Problem: find the share of Si replaced by Ga for which the lattice parameter c of Si7Sn (Cm) equals 6.872 Å within a tolerance of 0.009 Å. Calculations use PET-OMat-S in UPET. Consider only 0, 3.57, 7.14 and 14.29 %, since runs at any other setting are not possible here.

The first run, at 14.29 %, gives 7.045 Å. At the outermost setting the value is too high. The remaining candidates all lie on one side, and the next is 7.14 %. This run gives 6.921 Å. From the last two runs, a linear estimate gives 4.3 %. The run at the nearest setting, 3.57 %, yields 6.894 Å. Drawing a straight line through the last two results puts the target near 0.7 %. The closest setting available is 0 %. It gives 6.872 Å. The result is within the tolerance of the target value, so no further run is needed. The search took four runs.